The question is at which strain along [110] under uniaxial stress the minimum direct gap of Sr2HfSnO6 (I4/m) reaches 4.436 eV, within 0.010 eV. Calculations with LDA in VASP 6.6.1 provide the answer. Only the settings -1, 0, +1 and +2 % can be examined, as the runs are restricted to these values.

The first calculation, at +1 %, gives 4.367 eV. To learn how the value responds, a second run at 0 % follows the first, too low, result. It gives 4.440 eV.

This is close enough to the target of 4.436 eV, and the search ended after two runs. Exactly 4.436 eV would correspond, by interpolation between the runs, to roughly +0.05 %.